For Bi2Te3 (R-3m), I want the share of Te replaced by Se that puts the maximum zone-centre vibration frequency at 169.5 cm⁻¹, within 2.0 cm⁻¹. The runs use PET-OMat-S+D3(BJ) in UPET 0.3.1. I could only run the calculations at 0, 33.3, 66.7, 83.3 and 100 %.

Starting at 33.3 %, I get 152.2 cm⁻¹.

As the value is too low and one run leaves the direction open, my second run is at 0 %, with 144.9 cm⁻¹.

The last step went the wrong way, so I go to 66.7 % instead, which gives 163.2 cm⁻¹.

A linear estimate gives about 90 %. The nearest setting to that is 83.3 %, where the result is 169.4 cm⁻¹.

This result is within the tolerance, which ends the search after four runs.

Here is the complete set of runs, in the sequence in which I performed them.

\begin{tabular}{lr}
\hline
share replaced (\%) & max. vibration at Γ (cm⁻¹) \\
\hline
33.3 & 152.2 \\
0 & 144.9 \\
66.7 & 163.2 \\
83.3 & 169.4 \\
\hline
\end{tabular}